Crystals that contain lead: locating a crystal with a prescribed elastic constant C13

To identify a crystal with an elastic constant C13 of 51 GPa (tolerance 3 GPa) among 17 crystals that contain lead, PBEsol calculations were run in VASP 6.6.1 for one candidate at a time. Values of the formation energy from earlier calculations are given for all candidates in the table that follows.

```
candidate            formation energy (eV/atom)
Ba2HfPbO6 (I4/m)                         -2.673
Pb3Te2S (P-3m1)                          -0.417
CdPb3Se4 (R-3m)                          -0.517
ZnPbSe2 (R-3m)                           -0.442
CaPbF4 (R-3m)                            -3.143
NaPbSb (P4/nmm)                          -0.132
MgPbSeS (P-6m2)                          -0.872
SnPb4Te3S2 (R-3m)                        -0.400
ZrTiPb2O6 (P4/mmm)                       -2.446
Ca3La3CdPb (R-3m)                        -0.224
SrHf2PbO6 (P4/mmm)                       -3.053
SnPb3Te3Se (P4/mmm)                      -0.380
SnPb4Se2S3 (I4/mmm)                      -0.513
Pb3Te2Se (P-6m2)                         -0.374
Sn4PbSe5 (I4/mmm)                        -0.468
WPbO4 (I4_1/a)                           -1.947
Pb3TeSeS (P3m1)                          -0.476
```

Earlier results for crystals that contain lead showed that those with a higher formation energy mostly had a lower elastic constant C13. This guided the choice of candidates. For SnPb4Se2S3, the first crystal calculated, the result was 13 GPa. Since the value fell short of the target, the next candidate had a lower formation energy. This was ZrTiPb2O6 (-2.446 eV/atom), which gave 106 GPa. The result was too high, so a crystal with a higher formation energy was chosen next: CdPb3Se4, with a formation energy of -0.517 eV/atom. It gave 46 GPa. A straight line through the last two results placed the target at a formation energy of about -0.678 eV/atom. Of the remaining candidates, MgPbSeS came closest (-0.872 eV/atom) and gave 41 GPa. The result of MgPbSeS did not follow the expected trend and moved away from the target. This indicated that the formation energy did not account for everything, and the search proceeded. As the last result was too low, the search moved to a lower formation energy and took WPbO4 (-1.947 eV/atom), giving 53 GPa. This value agreed with the target of 51 GPa within the tolerance, and the crystal was taken as the one sought.